The search covers 14 crystals of four elements. The goal is a minimum direct gap of 2.347 eV within 0.100 eV, calculated for each candidate in turn with HSE06@PBE in GPAW. You start from structures that were already relaxed with r2SCAN. You start from the known mean atomic masses of the candidates, listed below.

| candidate | structure | mean atomic mass (u) |
|---|---|---|
| SiGe2SnO8 | Cmmm | 35.0 |
| Cd5PbSe3S3 | P3m1 | 91.9 |
| GeSnSeS3 | P1 | 61.1 |
| CsRbSr2Cl6 | Amm2 | 60.6 |
| CsAuC2N2 | R-3 | 63.7 |
| Al2In2BP5 | Cm | 44.9 |
| LuHfNO2 | Pmma | 79.9 |
| Ba2Sn3PbO9 | P4/mmm | 65.5 |
| LaYAl2O6 | P4/mmm | 37.8 |
| Cs6Se2ICl | P-6m2 | 111.8 |
| CsRbIn2Cl6 | F-43m | 66.1 |
| Ba3SrNb2O9 | P6_3/mmc | 55.3 |
| CsGeBr2Cl | Cm | 80.2 |
| CsPbIF2 | P4/mmm | 101.0 |

Earlier results for crystals of four elements show that a higher mean atomic mass mostly goes with a smaller minimum direct gap. We use this to choose the next candidate.

First you compute Cd5PbSe3S3 and get 1.698 eV.

The result lies below the target. You move to a lower mean atomic mass and pick CsGeBr2Cl (80.2 u), which yields 1.901 eV.

A linear estimate from the last two results points to a mean atomic mass near 54.5 u. The closest remaining candidate is Ba3SrNb2O9 (55.3 u), which yields 5.316 eV.

A straight line through the two latest results reaches the target at a mean atomic mass of about 76.9 u. The best match left is LuHfNO2 (79.9 u), and it yields 2.337 eV.

The value is close enough to 2.347 eV, so this crystal is the answer.